Using UPET at the PET-MAD-S 1.6 level, we search for the strain along [100] under uniaxial stress at which Si3GeC2 (Imm2) attains a uniaxial stress of 1.86 GPa, to within 0.40 GPa. The settings considered here are limited to -1.6, -0.8, +0.8 and +1.6 %.

A first run is performed at +1.6 % and gives 3.47 GPa. The result to date is too high. It is established that more stretching needs more tensile stress, so the search continues with −0.8 %, for which a value of −1.68 GPa is obtained. A straight line through the last two runs reaches the target at approximately +0.85 %. The nearest available setting, +0.8 %, gives 1.84 GPa. At +0.8 %, the value of 1.84 GPa lies within tolerance, concluding the search after three runs.